Among 13 crystals that contain zinc, which has an effective hole mass of 5.12 mₑ? We accept a deviation of 0.05 mₑ. The effective hole mass comes from PBE calculations in VASP, one candidate at a time.

Each candidate's band gap, taken from earlier calculations:

| candidate | structure | band gap (eV) |
|---|---|---|
| MgZnCd2O4 | Amm2 | 0.591 |
| MgZnO2 | P-6m2 | 1.193 |
| MgZn3Si2Ge2N8 | P1 | 2.724 |
| ZnHgPb6S8 | P2/m | 1.044 |
| Zn6Te2Se3S | P3m1 | 0.339 |
| MgZn2CdSe2S2 | P-42m | 1.467 |
| Ca2Zn2SeS3 | P3m1 | 1.569 |
| Zn3As2O8 | C2/c | 2.291 |
| MgZn5Pb2Te8 | P3m1 | 0.883 |
| Zn3CdTeSe3 | Pmm2 | 0.701 |
| VZn4AlO8 | P2/m | 0.618 |
| ZnBeCd3Te4Se | C222 | 0.869 |
| MgZn2Cd2Te5 | R3m | 0.777 |

For crystals that contain zinc, earlier results show that a larger band gap mostly goes with a larger effective hole mass. This guides the choice.

MgZnCd2O4 is tried first. Its effective hole mass is 0.39 mₑ. The result falls short of the target, so a larger band gap is needed. Zn3As2O8 has 2.291 eV and gives 5.09 mₑ. So this crystal is the one. The search took two runs.